We want to find the biaxial strain in the (001) plane at which YInN2 (P4/mmm) has a volume per atom of 13.7 Å³, give or take 0.1 Å³. To do so, we run calculations with PET-OMat-S in UPET. Only the following settings can be computed: -2, -1, 0, +1 and +2 %.

At -1 %, the starting point, the result is 13.9 Å³. It is known that stretching a crystal usually gives it more volume. Because the result obtained so far is too high, the next run uses -2 %, and it yields 13.7 Å³. With this, the target of 13.7 Å³ is met within the tolerance, and no further runs are needed.